# Selecting one of the crystals that contain aluminium by its formation energy

Aim: to find which of 14 crystals that contain aluminium has a formation energy of −0.346 eV/atom, within 0.030 eV/atom. The formation energy is calculated with PBEsol in GPAW, one candidate at a time. The table below lists the mean nearest-neighbour distance of each candidate, taken from earlier calculations.

| candidate | mean nearest-neighbour distance (Å) |
|---|---|
| Al2InSbAs2 (Imm2) | 2.523 |
| Sr2TaAlO6 (Fm-3m) | 2.088 |
| Al2CuAu (P2_1/m) | 2.505 |
| Zr2HfTi3Al2Ni (Amm2) | 2.666 |
| AlCo (P3m1) | 2.440 |
| AlAgSeS (Cc) | 2.356 |
| MnAlAu2 (Heusler) | 2.734 |
| SrAlSnH (P3m1) | 2.190 |
| Al2AsP (Cm) | 2.394 |
| AlTlCu (Fmmm) | 2.668 |
| Al3In2As5 (C2) | 2.493 |
| CaAl2 (cubic Laves) | 2.973 |
| ZnAl3 (P6_3/mmc) | 2.777 |
| InAlSb2 (I-42d) | 2.701 |

Earlier work on crystals that contain aluminium shows that a larger mean nearest-neighbour distance is mostly found together with a higher formation energy, and this is used to direct the search. ZnAl3 is calculated first, giving a formation energy of 0.065 eV/atom. This is too high, so a crystal with a smaller mean nearest-neighbour distance is taken next: Zr2HfTi3Al2Ni, with 2.666 Å. It gives −0.281 eV/atom. Since the value lies above the target, Al2InSbAs2 is chosen for its smaller mean nearest-neighbour distance of 2.523 Å. Its result is −0.253 eV/atom. The outcome for Al2InSbAs2 runs counter to the expected tendency. Clearly more than the mean nearest-neighbour distance matters here. The search is continued. Since the value lies above the target, Al3In2As5 is chosen for its smaller mean nearest-neighbour distance of 2.493 Å. Its result is −0.339 eV/atom. That identifies the crystal in question, and the search stops here.